Finding the pressure that gives MnCo2 (CdI2 type) a chosen Fermi velocity

The task is to find the pressure at which the Fermi velocity of MnCo2 (CdI2 type) reaches 3.012 ×10⁵ m/s, within 0.004 ×10⁵ m/s. We answer this with r2SCAN calculations in VASP. The available settings are 0, 2.5, 5 and 7.5 GPa. Calculations at any other setting cannot be requested.

The first run, at 0 GPa, gives 2.986 ×10⁵ m/s.

With the first result too low and the first setting already at the edge of the range, there is only one direction left to search. Running 2.5 GPa next gives 3.014 ×10⁵ m/s.

With that, the target is reached within the tolerance and the workflow stops.

Interpolating between the runs, the value would be exactly 3.012 ×10⁵ m/s at about 2.32 GPa.